Calculations with PBEsol in VASP 6.6.1 show at which biaxial strain in the (001) plane the density of Hf2Nb2Mo2C5 (Cm) comes to 9.89 g/cm³, within 0.02 g/cm³. The available settings are -1.6, -0.8, 0, +0.8 and +1.6 %. No others can be used.

At +1.6 %, the first run yields 9.79 g/cm³. The value so far is too low. It is known that stretching a crystal usually lowers its density. The next run therefore used +0.8 % and gave 9.89 g/cm³. The value falls within the tolerance. The search took two runs in all.